I am searching for the biaxial strain in the (010) plane that brings the minimum direct gap of Al2GaInO6 (Cm) to 2.82 eV, within 0.01 eV. Each run is a PBEsol calculation in VASP. The settings open to me are -1.5, -0.75, 0, +0.75 and +1.5 %, and nothing else.

I started at 0 % and got 2.77 eV. The value is below the target. To find out which way to move, I ran +1.5 %, which gives 2.63 eV.

By a straight line through the last two results, the target lies at about −0.54 %. I ran the nearest setting, −0.75 %, and got 2.82 eV. Good enough: the result is within tolerance, and I made three runs in total.